Here the goal is a gap between filled and empty levels of 1.5 eV, to within 0.1 eV, among 10 gold-doped crystals. I did the calculations one by one with HSE06 in the unnamed plane-wave code.

For each candidate, the distance to the site's neighbours is known from earlier calculations and is shown below.

| candidate | crystal structure | defect | mean distance to neighbours (Å) |
|---|---|---|---|
| Si2N2O | Cmc2_1 | Au-doped, cell of 40 atoms | 2.027 |
| CdSiP2 | I-42d | Au-doped, cell of 40 atoms | 2.458 |
| Mg2CdSeS2 | Cmc2_1 | Au-doped, cell of 36 atoms | 2.569 |
| MgHgS2 | Cm | Au-doped, cell of 32 atoms | 2.532 |
| InCdAgSe3 | Cm | Au-doped, cell of 36 atoms | 2.664 |
| Sn2PbTeSe2 | P2_1 | Au-doped, cell of 24 atoms | 3.132 |
| In2O3 | R-3c | Au-doped, cell of 30 atoms | 2.211 |
| SiO2 | rutile | Au-doped, cell of 48 atoms | 1.977 |
| Cs3K2AgSb2 | R-3m | Au-doped, cell of 32 atoms | 2.681 |
| CdCuAgSiTe4 | I-4 | Au-doped, cell of 40 atoms | 2.757 |

I chose the next candidate using a trend from earlier results: for gold-doped crystals, a larger distance to the site's neighbours mostly means a smaller gap between filled and empty levels. I began with Au-doped CdCuAgSiTe4. Its gap between filled and empty levels comes out at 0.0 eV. That is too low. The next candidate has a smaller distance to the site's neighbours. It is Au-doped In2O3, at 2.211 Å, and it gives 1.5 eV. This is the one, and the search ends here.